## Candidates among crystals of space group P4/mmm that contain oxygen for a specified mean nearest-neighbour distance

Which of 13 crystals of space group P4/mmm that contain oxygen has a mean nearest-neighbour distance of 2.12 Å, within 0.01 Å? I calculate the mean nearest-neighbour distance one candidate at a time with AM05 in Quantum ESPRESSO 7.5.

The table shows the mean atomic mass, which is known for all candidates.

| candidate | mean atomic mass (u) |
|---|---|
| BaZrAl2O6 | 37.9 |
| HfSnPb2O6 | 80.8 |
| La2MgSiO6 | 42.6 |
| InAgO | 79.6 |
| InHgO | 110.5 |
| LiInO | 45.9 |
| Ba2ZrPbO6 | 66.9 |
| NbSnPb2O6 | 72.2 |
| SrZrAl2O6 | 32.9 |
| Sr2ZrPbO6 | 57.0 |
| Li4SO | 12.6 |
| InAuO | 109.3 |
| MgZnO2 | 30.4 |

Among crystals of space group P4/mmm that contain oxygen, a higher mean atomic mass has mostly gone with a larger mean nearest-neighbour distance in earlier results. This guides which candidate I try next.

I start with Sr2ZrPbO6, which gives 2.25 Å. That is too high, so I turn to a crystal with a lower mean atomic mass: MgZnO2, at 30.4 u. It gives 2.12 Å. This crystal fits the requirement. Search complete.